This search asks which biaxial strain in the (0001) plane gives Ti5W3C4 (R3m) a strain normal to the plane of -0.712 %, to within 0.080 %. Each step is a PBEsol calculation in VASP 6.6.1. Each candidate setting must come from this list: -1, -0.5, +0.5 and +1 %.

At +0.5 %, the calculation returns -0.379 %.

The current value is too high. It is known that a crystal that is stretched in a plane usually gets thinner across it, so the search shifts to +1 % and finds -0.761 %. The value falls inside the tolerance around the target, which ends the search after two runs.